# Setting the film height of GaS (single layer) by means of strain along the line at right angles to a shortest lattice vector under uniaxial stress

The task is to find the strain along the line at right angles to a shortest lattice vector under uniaxial stress at which the film height of GaS (single layer) reaches 4.572 Å, within 0.004 Å. Calculations with PET-OMAD-S in UPET answer this. Calculations are available only at 0, +1.5, +3 and +6 %.

Run 1 is at 0 % and gives 4.609 Å. A value that is too high came from the first run. That run used a setting at the end of the range. The remaining candidates all lie on one side. +1.5 % comes next. The result is 4.589 Å. A linear estimate from the last two runs puts the target near +2.8 %. The closest setting that can be used is +3 %. The run there gives 4.570 Å. At +3 % the value of 4.570 Å lies close enough to 4.572 Å. The search stops after three runs.